# Selecting from crystals that contain gallium by band gap

Among 10 crystals that contain gallium, we look for a band gap of 2.63 eV, to within 0.09 eV, running PBEsol+D3(BJ) in GPAW for one candidate after another.

Listed below is the mean nearest-neighbour distance for each candidate, taken from earlier calculations.

```
candidate    structure  mean nearest-neighbour distance (Å)
LiGaO2            Cmmm                               1.8951
AlGa2N3         Cmc2_1                               1.9082
GaInTe2         P4/mmm                               2.9442
AlGaSbAs          P3m1                               2.4918
GaInO3             R-3                               1.9985
Al2GaN3         Cmc2_1                               1.8961
Li2Ga2TeSe3         C2                               2.4488
Al2GaP3           P3m1                               2.3513
AlGaIn2As4       P-42m                               2.4876
Al2GaAs3         I-4m2                               2.4383
```

Earlier results for crystals that contain gallium show that those with a larger mean nearest-neighbour distance mostly have a smaller band gap. This guides the choice.

For GaInTe2, the first candidate, the band gap is 0.00 eV. That is too low, so a crystal with a smaller mean nearest-neighbour distance is next: GaInO3, whose mean nearest-neighbour distance is 1.9985 Å. It gives 1.75 eV. Since the result falls short of the target, LiGaO2 follows, with a smaller mean nearest-neighbour distance of 1.8951 Å, and yields 2.66 eV. With a result matching 2.63 eV, this crystal is the one looked for. It took three runs.